Aim: to find which of 12 films that contain sodium has an ionisation energy of 4.37 eV, within 0.10 eV. The ionisation energy is calculated with r2SCAN in GPAW 26.7.0, one candidate at a time.

The candidates and their band gap, as obtained in earlier calculations, are set out below.

| candidate | crystal structure | film | band gap (eV) |
|---|---|---|---|
| Na3In2CoO6(010) | C2/m | 14.1 Å | 1.1 |
| NaNO2(110) | Imm2 | 14.8 Å | 2.8 |
| RbNaF2(110) | P4/mmm | 10.6 Å | 5.3 |
| NaAgCl2(001) | – | 11 Å, Na at the surface | 2.3 |
| Na2TeO3(100) | Pma2 | 21.2 Å | 3.0 |
| NaH(001) | rock salt | 11.9 Å | 3.8 |
| NaSbO2(110) | C2/c | 9.2 Å | 2.2 |
| Na3BrCl2(110) | I4/mmm | 8.6 Å | 5.5 |
| KNaTe(001) | Pnma | 9.2 Å | 2.3 |
| NaS(11-20) | P6_3/mmc | 11.2 Å | 1.6 |
| Na2PtC2(11-20) | P-3m1 | 9.1 Å | 0.3 |
| NaBeAs(11-20) | P6_3/mmc | 7.6 Å | 2.1 |

The choice is guided by earlier results for films that contain sodium: in most of them, a larger band gap is accompanied by a higher ionisation energy. The search starts with Na3In2CoO6(010), which gives 4.04 eV. Since the value lies below the target, NaS(11-20) is chosen for its larger band gap of 1.6 eV. Its result is 4.31 eV. This crystal is therefore the one sought, and no further candidates are examined.